RbTiCuN2 (P-4m2): which share of N replaced by P gives a mean nearest-neighbour distance of 2.257 Å, to within 0.020 Å? Calculations with PBEsol in Quantum ESPRESSO should answer this. The available settings are 0, 25, 50, 75 and 100 %. No runs are possible between or beyond them.

At 0 % the result is 2.188 Å. A value below the target at the end of the range leaves only one direction open. The run with 50 % comes next and gives 2.261 Å. This is close enough to 2.257 Å, so the search ends here, after two runs.